For TiCo2MoSi2 (Pmc2_1), the pressure is sought at which the lattice parameter b comes to 6.84 Å, within 0.01 Å. Each run is a calculation with PBEsol in GPAW. The set of settings at which calculations were possible is limited to 0, 4, 8 and 16 GPa.

The first calculation, at 0 GPa, gives 6.88 Å. At this stage the result is too high. It is known that pressure usually shortens the lattice parameters, and the search therefore moves to 4 GPa. This setting gives 6.84 Å. With this result inside the tolerance, the search is complete after two runs.